Goal: the pressure at which the change in volume per atom of V2O5 (I4/mmm) reaches -5.43 %, within 0.40 %. Calculations with PBEsol in Quantum ESPRESSO answer this. At present, runs can be done only at 4, 8, 12 and 16 GPa.

Run 1 at 4 GPa gives -2.73 %. Since the first run, at an extreme setting, came out too high, settings on only one side are left. Next: 12 GPa, giving -7.75 %. A linear estimate from the last two runs puts the target near 8.3 GPa. We run at 8 GPa, the closest available setting, and get -5.28 %. This is within tolerance of the target, so the search ends.

Runs to date, in order of execution:

```
pressure (GPa),change in volume (%)
4,-2.73
12,-7.75
8,-5.28
```